Among 10 crystals that contain zinc, the one with a band gap of 1.864 eV is to be found, to within 0.090 eV. The candidates are calculated one at a time in GPAW 26.7.0 with PBE. The mean nearest-neighbour distance of each candidate is known from earlier calculations and is listed in the following table.

| candidate | mean nearest-neighbour distance (Å) |
|---|---|
| MnZnSeS (Cm) | 2.39 |
| ZnCuSi (P-62m) | 2.47 |
| V2Zn2O7 (C2/m) | 1.77 |
| MgZnSiSnO6 (R3) | 1.90 |
| ZnSnSbP (Pmm2) | 2.53 |
| Ca2ZnGe (Fmmm) | 2.96 |
| MgZn2Se3 (P3m1) | 2.50 |
| ZnSnAs2 (I-42d) | 2.54 |
| CaMgZnO3 (P3m1) | 2.03 |
| ZnGa2Se4 (I-4) | 2.47 |

Earlier results for crystals that contain zinc show that those with a larger mean nearest-neighbour distance mostly have a smaller band gap. This is used to guide the choice of the next candidate. First, ZnSnSbP is calculated, and a value of 0.000 eV is found. A smaller mean nearest-neighbour distance should bring the value up, so MgZnSiSnO6 is chosen, with 1.90 Å. Its result is 2.728 eV. If a straight line is drawn through the last two results, the target is expected at a mean nearest-neighbour distance of about 2.10 Å. The closest candidate left is CaMgZnO3 (2.03 Å), for which 1.817 eV is obtained. The target, 1.864 eV, is met within the tolerance, so the search ends with this crystal after three runs.